For RuP2 (Pnnm), the pressure is sought at which the density comes to 6.55 g/cm³ within 0.02 g/cm³. The runs use PBEsol in the unnamed code. Calculations are available only at the following settings: -2, -1, 0, 0.3, 0.7, 1.5, 3, 5, 7.5 and 10 GPa.

The run at −2 GPa comes first and gives 6.25 g/cm³. It is known that pressure raises the density. As the value is too low, the search moves to −1 GPa and obtains 6.29 g/cm³.

A straight line through the two latest runs gives about 5.50 GPa. Rounded to the nearest setting, 5 GPa, the run yields 6.47 g/cm³. A linear estimate from the last two runs points to about 7.67 GPa. The closest setting available is 7.5 GPa, which gives 6.54 g/cm³. This is within the tolerance, which ends the search after four runs.